### Finding the share of Al replaced by Ti that gives Al4CoNiRh2 (P4/mmm) a target density

The question addressed here is what share of Al replaced by Ti gives Al4CoNiRh2 (P4/mmm) a density of 7.344 g/cm³, to within 0.020 g/cm³. Each step is a calculation with PET-OMat-S, carried out in UPET 0.3.1. The available settings are limited to 0, 25, 50, 75 and 100 %.

At 0 %, the starting point, the result is 7.005 g/cm³. An undershoot at the very first run, which used the outermost setting, leaves a single direction open. Moving one step in that direction, to 25 %, gives 7.098 g/cm³. From a linear estimate the target should lie at roughly 91 %. The run is made at 100 %, the closest available setting, and returns 7.477 g/cm³. A straight line through the last two runs reaches the target at about 74 %. The nearest available setting is 75 %, which gives 7.335 g/cm³. As this is close enough to the target of 7.344 g/cm³, no further runs were needed.